We searched 14 crystals of two elements for one with a band gap of 0.70 eV, to within 0.04 eV. Candidates were calculated one after the other with WC in FLEUR MaX-R8.1. All structures were taken from an earlier relaxation with PBE+D3(BJ).

The table below lists the mean atomic mass of each candidate, which is already known.

| candidate | structure | mean atomic mass (u) |
|---|---|---|
| TaS2 | CdI2 type | 81.69 |
| TaSe2 | P6_3/mmc | 112.96 |
| PbO | Pbcm | 111.60 |
| MoSe2 | P6_3/mmc | 84.63 |
| CdSe | wurtzite | 95.69 |
| HfTe2 | CdI2 type | 144.56 |
| SiTe2 | Ibam | 94.43 |
| InSe | zinc blende | 96.90 |
| HfS2 | CdI2 type | 80.87 |
| InSb | P4/nmm | 118.29 |
| SnSe2 | CdI2 type | 92.22 |
| InSe | R3m | 96.90 |
| MoS2 | P6_3/mmc | 53.36 |
| SnS2 | CdI2 type | 60.94 |

Earlier results for crystals of two elements show that those with a higher mean atomic mass mostly have a smaller band gap. We use this to guide the choice of candidates.

Starting with InSe (zinc blende), we obtain a band gap of 0.00 eV. The value lies below the target. A crystal with a lower mean atomic mass is therefore next: SnS2, whose mean atomic mass is 60.94 u. It gives 1.12 eV. Fitting a straight line to the last two results gives a mean atomic mass of about 74.43 u for the target. The next candidate is HfS2 (80.87 u), the nearest one remaining, which gives 0.75 eV. A straight line through the last two results puts the target at a mean atomic mass of about 83.56 u. Of the candidates left, MoSe2 comes nearest (84.63 u), and it gives 0.69 eV. This crystal is the one we were looking for, and the search ends here.